This section searches for the strain along [001] under uniaxial stress that gives MnIrSb (half-Heusler) a transverse strain of −0.46 %, within 0.09 %, using MACE-MPA-0 in MACE. Runs are limited to -2.4, -1.2, +1.2 and +2.4 %, and no other setting can be chosen.

A first run at −2.4 % yields 0.89 %. The current value is too high. Since a crystal that is stretched in one direction usually shrinks across it, the next setting has to lie on the side that corrects this, which is +1.2 %. It gives −0.44 %. The result is within the tolerance, which ends the search.